Finding the biaxial strain in the (0001) plane that gives MoSeS (P6_3mc) a target volume per atom

I wanted to find the biaxial strain in the (0001) plane at which the volume per atom of MoSeS (P6_3mc) reaches 18.888 Å³, within 0.030 Å³, using PBE+D3(BJ) calculations in VASP. The available settings are limited to 0, +0.75, +1.5 and +2.25 %, and I have no runs at any other value.

The first run, at 0 %, gave 18.416 Å³. The last value was too low. Because stretching a crystal usually gives it more volume, I chose +0.75 % for the next run, and it gave 18.642 Å³. A straight line through the last two runs reaches the target at about +1.57 %. The nearest available setting is +1.5 %, which gave 18.870 Å³. The result lies within the tolerance of the target, so no further runs are needed.